### Which of the crystals of space group R-3m that contain nitrogen has the wanted c-axis phonon-limited resistivity at 300 K

Which of 14 crystals of space group R-3m that contain nitrogen has a c-axis phonon-limited resistivity at 300 K of 40.61 μΩ cm, within 2.00 μΩ cm? The c-axis phonon-limited resistivity at 300 K is calculated for one candidate at a time. The calculations use PBEsol in the unnamed code.

The table below shows the Drude plasma energy for each candidate. These values come from earlier calculations.

```
candidate,Drude plasma energy (eV)
LaZrN2,5.480
LaHfN2,5.380
Zr2AlN,3.941
Ti2AlN,3.574
Ti2CN,6.293
Ti3N2,2.497
ScTiN2,5.816
Mg2InN,5.031
ScHfN2,6.783
Hf2AlN,4.305
ScZrN2,6.560
Zn2InN,5.185
Hf3N2,3.203
Al2PN,5.765
```

Earlier results cover crystals of space group R-3m that contain nitrogen. In them, the c-axis phonon-limited resistivity at 300 K is mostly lower where the Drude plasma energy is higher. This helps decide which candidate to try. Start with ScZrN2. The calculation gives 11.93 μΩ cm. The result is below the target. A crystal with a lower Drude plasma energy is needed. LaZrN2 has a Drude plasma energy of 5.480 eV, and it gives 17.02 μΩ cm. This lies below the target. A lower Drude plasma energy should help. Hf2AlN is taken next, with a Drude plasma energy of 4.305 eV. The result is 22.96 μΩ cm. Too low. The next candidate needs a lower Drude plasma energy. That is Ti2AlN, at 3.574 eV. Its result is 20.78 μΩ cm. The result for Ti2AlN moved away from the target. This goes against the rule of thumb. So the Drude plasma energy is not all that counts. The search goes on. A lower Drude plasma energy is needed after this low result, and Ti3N2, at 2.497 eV, is calculated next, giving 40.81 μΩ cm. The search ends here. This crystal is the one sought.